Tuning the density of Ga3AlAs4 (P-43m) by pressure

Aim: to find the pressure at which the density of Ga3AlAs4 (P-43m) reaches 5.283 g/cm³, within 0.020 g/cm³. Method: PET-OMAD-S calculations in UPET. No setting other than 0, 2, 4 and 6 GPa can be used in the runs.

The first run is made at 4 GPa and gives 5.156 g/cm³.

At this stage the result is too low, and pressure raises the density. Setting 6 GPa is therefore run next. It gives 5.274 g/cm³.

The value is within the tolerance, which ends the search after two runs.